Here we search for the pressure that gives Al2PN (P-6m2) a volume per atom of 15.2 Å³, to within 0.1 Å³. The calculations are done with LDA, using SIESTA 5.4.2. To answer this, we work with a short list of settings: 0, 2, 4 and 6 GPa. No other settings can be used for the runs.

The first run, at 0 GPa, gives 15.7 Å³. Let us use what we know from physics. The current value is too high, and pressure lowers the volume per atom. That points us toward 2 GPa, and the calculation gives 15.2 Å³. Because this is within the tolerance, the search is finished after two runs.